At which biaxial strain in the (001) plane does the volume per atom of HgCdSe2 (Cm) come to 27.92 Å³, within 0.05 Å³? Calculations with Stillinger-Weber, performed in LAMMPS, are used to answer this. Calculations are available only at the following settings: -1.5, -0.75, 0, +0.75 and +1.5 %.

The first run, at −0.75 %, gives 27.68 Å³. The value so far is too low. Since stretching a crystal usually gives it more volume, the next run uses +0.75 %, which gives 28.15 Å³.

The linear estimate based on the last two runs is approximately +0.02 %. The closest setting that can be used is 0 %, and it yields 27.91 Å³. This meets the tolerance, and the search is complete after three runs.